We have 8 crystals that contain magnesium and want one with a width of the top valence band of 2.43 eV, give or take 0.08 eV. The width of the top valence band is obtained from PBE calculations in the unnamed plane-wave code, for one candidate after another.

Earlier calculations give the following values of shortest interatomic distance for the candidates.

```
candidate	structure	shortest distance (Å)
MgAl2O4	spinel	1.94
MgS	rock salt	2.62
Mg2Si	Fm-3m	2.76
MgTe	zinc blende	2.82
Mg2Ge	antifluorite	2.78
MgO	rock salt	2.13
MgF2	rutile	2.02
KMgF3	cubic perovskite	2.03
```

The choice is guided by what earlier results show for crystals that contain magnesium, namely that a larger shortest interatomic distance mostly comes with a larger width of the top valence band.

1. We calculate MgO first and obtain 1.71 eV.
2. To bring the value up, we pick MgS, whose shortest interatomic distance of 2.62 Å is larger. This yields 2.31 eV.
3. The linear estimate from the last two results places the target near a shortest interatomic distance of 2.72 Å. The closest remaining candidate is Mg2Si, at 2.76 Å, which yields 2.63 eV.

It is worth recording where this search finishes. The bounds on the shortest interatomic distance are 2.62 Å and 2.76 Å, fixed by the results so far and by the guiding rule, and no untried crystal falls between them. The best we managed was 2.31 eV, for MgS, after three runs in total.